# Setting the minimum direct gap of SiO2 (Fd-3m) through the biaxial strain in the (111) plane

For SiO2 (Fd-3m), the aim is to find the biaxial strain in the (111) plane at which the minimum direct gap becomes 6.38 eV, within 0.02 eV. This was done with PBE+D3(BJ), using GPAW. Before these calculations, the structures had been relaxed with PBEsol. Keep in mind that we can run it at -1, -0.5, 0, +0.5 and +1 %, and at no other setting.

The first run was at 0 %, with a result of 6.50 eV. That is too high, and from one run alone it isn't clear which way to go, so the second run was at -0.5 %. It gave 6.55 eV. Drawing a straight line through the last two results puts the target at roughly +1.20 %. The closest setting I could use was +1 %, and it gave 6.27 eV. The linear estimate from the two latest runs is about +0.41 %. At +0.5 %, the nearest setting available, the result was 6.39 eV. With 6.39 eV at +0.5 %, the target is met. In all, this took four runs.